# Share of Mg replaced by Ca as a control parameter for the density of MgSe (rock salt)

The aim here is to find the share of Mg replaced by Ca at which the density of MgSe (rock salt) equals 3.898 g/cm³ to within 0.020 g/cm³. The calculations use PBEsol as implemented in VASP. Calculations are available only at 0, 25, 50, 75 and 100 %.

At 75 %, the starting point, the value is 3.943 g/cm³. Since the result is too high and its dependence on the setting is not yet known, a second run follows at 25 %. It yields 4.106 g/cm³. From a linear estimate through the last two points, the target lies at about 89 %. The next run therefore uses 100 % and gives 3.898 g/cm³. The target of 3.898 g/cm³ is met at 100 %, where the value is 3.898 g/cm³. The search required three runs.